Goal: the biaxial strain in the (0001) plane at which InN (wurtzite) has a mean nearest-neighbour distance of 2.175 Å, within 0.002 Å. Calculations with PBEsol in ABINIT 10.8.3. Runs are possible only at -1.2, 0, +1.2 and +2.4 %.

The first setting, 0 %, gives 2.156 Å.

The result so far is too low, and stretching a crystal usually moves its atoms apart. +2.4 % is therefore next and gives 2.176 Å. This is within tolerance, and the search ends after two runs.